The following question is considered: at which pressure is a density of 6.11 g/cm³ obtained for Zr2CS (P6_3/mmc), within 0.02 g/cm³? It is answered by calculations with MACE-MPA-0 in MACE. The settings open to calculation are restricted to 0, 2.5, 5 and 7.5 GPa.

At 0 GPa, the first run yields 6.06 g/cm³.

The value obtained so far is too low. Since pressure raises the density, the next run is made at 2.5 GPa, which gives 6.15 g/cm³.

The target of 6.11 g/cm³ lies between the results for the neighbouring settings 0 GPa and 2.5 GPa, but neither result falls within the tolerance. The closest is obtained at 2.5 GPa, with 6.15 g/cm³. A linear interpolation between the two results reaches the target at about 1.4 GPa.